### Finding a crystal with a set bulk modulus among crystals of space group I4/mmm that contain indium

Target: a bulk modulus of 40.59 GPa, with a tolerance of 6.00 GPa. Candidates: 10 crystals of space group I4/mmm that contain indium. Each is calculated in turn with PET-OMat-S in UPET.

Earlier calculations give the following values of volume per atom for the candidates:

```
candidate,volume per atom (Å³)
InNi3,12.979
InCuAu2,17.410
Sc4InN5,11.848
Al4In,18.744
YIn4N5,13.458
GaIn2N3,12.105
Ga2In3,24.461
Sc3In2N5,12.148
InCo2Ni,13.119
CaLaIn2,30.004
```

For crystals of space group I4/mmm that contain indium, earlier results show that the bulk modulus is mostly lower where the volume per atom is larger. We let this guide the search. First up is InCuAu2, which gives 104.81 GPa. That result is too high, so a crystal with a larger volume per atom comes next: Ga2In3, whose volume per atom is 24.461 Å³. It gives 36.80 GPa. The result is close enough to 40.59 GPa, so we have found the crystal we were after.